## Locating the biaxial strain in the (010) plane that yields a desired mean nearest-neighbour distance for RbNa5S6 (Amm2)

For RbNa5S6 (Amm2), we vary the biaxial strain in the (010) plane until the mean nearest-neighbour distance matches 2.4975 Å to within 0.0009 Å, calculated with LDA in GPAW. Calculations are available only at -1.5, 0, +1.5 and +3 %.

At -1.5 %, the initial calculation yields 2.4797 Å. +1.5 % is chosen next because the value is too low and stretching a crystal usually moves its atoms apart. This run gives 2.4928 Å.

A straight line through the last two runs reaches the target at about +2.6 %. The nearest available setting, +3 %, gives 2.4976 Å. The result is close enough to the target of 2.4975 Å, so no further runs are needed.